To find out at which biaxial strain in its plane the mean nearest-neighbour distance of VClO (single layer) equals 2.19 Å to within 0.01 Å, a series of PET-OMat-S calculations was run in UPET. Only the settings 0, +1.2, +2.4 and +4.8 % were available for the runs.

The first run, at 0 %, gives 2.14 Å. It is known that stretching a crystal usually moves its atoms apart. As the current value was too low, this pointed towards +1.2 %, and that run returned 2.15 Å. According to a straight line through the last two points, the target lies at about +6.0 %. The nearest setting that can be used is +4.8 %, which gives 2.19 Å. That is within the tolerance, so this run concluded the search.